Exercise: find the biaxial strain in the (110) plane for which the band gap of MgF2 (rutile) equals 6.531 eV to within 0.020 eV. We use LDA, as implemented in CP2K 2026.2. Runs are possible only at the settings 0, +1, +2 and +3 %.

A first calculation at 0 % yields 6.732 eV. The first setting lies at the end of the range. Its value is too high. So the search continues on the one side that is left, with +1 %. This gives 6.608 eV. A linear estimate from the last two runs gives about +1.6 %. The nearest setting we can use is +2 %. There the value is 6.486 eV. The results for +1 % and +2 % lie on either side of 6.531 eV. These two settings are neighbours. Neither is within the tolerance. We therefore keep +2 %, whose result is 6.486 eV. The target would be reached at about +1.6 % on a straight line between them.